**A target minimum direct gap among crystals that contain arsenic**

The target is a minimum direct gap of 1.431 eV, with a tolerance of 0.100 eV. We compute candidates from 14 crystals that contain arsenic one after the other, using r2SCAN in VASP. The table below lists the mean nearest-neighbour distance of each candidate from earlier calculations.

| candidate | mean nearest-neighbour distance (Å) |
|---|---|
| Cu3AsS4 (Pmn2_1) | 2.2527 |
| ZnIn4As4S (R3m) | 2.5530 |
| B6As (R-3m) | 1.7855 |
| Al4AsP3 (P-4m2) | 2.3844 |
| In4As3P (Cm) | 2.5997 |
| AlBAs2 (P-4m2) | 2.2228 |
| LaAsTe (Pnma) | 3.0080 |
| GaIn5As3P3 (Cm) | 2.5196 |
| IrAs2 (P2_1/c) | 2.4437 |
| GaIn5As6 (P31m) | 2.5647 |
| NaZn4As3 (P4/mmm) | 2.6271 |
| CaAlAsO (P6_3mc) | 2.0781 |
| AlGa2As3 (Imm2) | 2.4537 |
| AlIn4SbAs4 (Cm) | 2.5894 |

Among crystals that contain arsenic, a larger mean nearest-neighbour distance has mostly gone together with a smaller minimum direct gap in earlier results, and the search makes use of this. We begin with LaAsTe and find 0.256 eV. Since the result is too low, we go to a smaller mean nearest-neighbour distance: NaZn4As3, at 2.6271 Å, gives 0.453 eV. The result lies below the target. We move to a smaller mean nearest-neighbour distance and choose Al4AsP3 (2.3844 Å), which yields 1.831 eV. A straight line through the last two results puts the target at a mean nearest-neighbour distance of about 2.4548 Å. Among the remaining candidates AlGa2As3 comes nearest (2.4537 Å), and it gives 1.452 eV. This crystal matches the target of 1.431 eV, and the search stops after four runs.